Selection by transverse speed of sound within a set of crystals of space group P3m1 that contain lead

Among 11 crystals of space group P3m1 that contain lead, the crystal with a transverse speed of sound of 1.331 km/s, within 0.100 km/s, was searched for by calculating candidates individually with PET-OMat-S in UPET 0.3.1.

The following table gives the known mean atomic mass of each candidate.

```
candidate  mean atomic mass (u)
Ge6SnPb                   95.21
CdPbTeSe                 131.55
Si4PbC5                   37.96
TiSnPbC                   96.45
Ge2PbC3                   64.75
Si5Ge6Pb                  65.28
Si5PbC6                   34.97
GeSn2Pb3                 155.27
VSnPbC                    97.22
GePb2C                   124.76
Si2Ge3Pb                  80.21
```

In previous work on crystals of space group P3m1 that contain lead, crystals with a higher mean atomic mass were found for the most part to have a lower transverse speed of sound. This observation informed the order in which candidates were examined.

1. The initial candidate was Si5PbC6, whose transverse speed of sound came out at 5.200 km/s.
2. Since the value was too high, CdPbTeSe was calculated next, its mean atomic mass of 131.55 u being higher. The result was 0.757 km/s.
3. Joining the last two results by a straight line gives a mean atomic mass of approximately 119.07 u for the target. The candidate nearest to this, GePb2C (124.76 u), returned 1.318 km/s.

As the value lies within the tolerance, this is the crystal sought, found after three runs.